This section determines the strain along [100] under uniaxial stress at which ZrHfSe4 (C2/m) attains a density of 6.712 g/cm³, with a tolerance of 0.006 g/cm³. All runs use PBE+D3(BJ) in VASP 6.6.1. The settings open to calculation are -3, -2, -1 and 0 %.

At 0 %, the calculation yields 6.674 g/cm³. At this stage the value is too low. Because stretching a crystal usually lowers its density, the search moves to -2 %. The result is 6.753 g/cm³. A straight line through the last two runs reaches the target at about -1.0 %. The nearest available setting is -1 %, and it gives 6.715 g/cm³. With this result the target is met within the tolerance. In total the search took three runs.